Which of 10 films that contain aluminium has an electron affinity of 3.81 eV, within 0.02 eV? We calculate the electron affinity for one candidate at a time, with SCAN in GPAW. We did not relax the structures again. They had been relaxed with r2SCAN before.

The band gap of every candidate is known from earlier calculations. Here they are.

| candidate | crystal structure | film | band gap (eV) |
|---|---|---|---|
| AlSb(110) | – | 9 Å, Sb at the surface | 1.0 |
| Al2GaAsP2(11-20) | P3m1 | 5.9 Å | 0.7 |
| Al2GaAs3(010) | Imm2 | 18.3 Å | 1.2 |
| Al2SbP(110) | – | 9 Å, P at the surface | 1.0 |
| Al2SbAs(110) | – | 9 Å, As at the surface | 1.1 |
| AlGaBAs3(11-20) | P3m1 | 9.6 Å | 0.9 |
| AlGeP(11-20) | P3m1 | 9.8 Å | 0.5 |
| AlAs(110) | zinc blende | 12.1 Å | 1.3 |
| Al3AsPN(11-20) | P3m1 | 7.3 Å | 1.7 |
| AlGaInAs3(010) | Imm2 | 10.3 Å | 1.0 |

The band gap helps us here. In earlier results for films that contain aluminium, crystals with a larger band gap mostly had a smaller electron affinity.

First we calculate AlGaBAs3(11-20). Its electron affinity is 4.36 eV.

The value is above the target. Next comes AlAs(110), whose band gap is larger at 1.3 eV. The result is 4.26 eV.

The result is too high. A crystal with a larger band gap should help. We choose Al3AsPN(11-20), at 1.7 eV, and get 3.82 eV.

The result is close enough to 3.81 eV, and the search stops here.